# What biaxial strain in its plane gives TaSnS4 (single layer) the work function we are after

The question is simple: for which biaxial strain in its plane does the work function of TaSnS4 (single layer) come to 5.753 eV, within a margin of 0.010 eV? Calculations with LDA in VASP 6.6.1 supply the answer. The choice is limited, as the calculations can be carried out only at -1.2, 0, +1.2 and +2.4 %.

The opening run is made at 0 % and returns 5.682 eV. That is too low, and a single run does not show which way to go, so a second is made at +1.2 %. It gives 5.751 eV. That lies within the tolerance, and no further runs are needed.